This search asks at which biaxial strain in the (100) plane GaB2P3 (Cmc2_1) reaches a band gap of 0.984 eV, within 0.010 eV. GPAW 26.7.0 with HSE06@PBE supplies the values. Before these calculations, the crystal structures were relaxed with PBE. The available runs use -1.2, 0, +1.2 and +2.4 %, and nothing lies in between.

A first run at 0 % returns 0.936 eV.

The value is too low, but one run cannot tell us the direction. So we try -1.2 % and obtain 0.979 eV. This lies within the tolerance, so the search stops after two runs.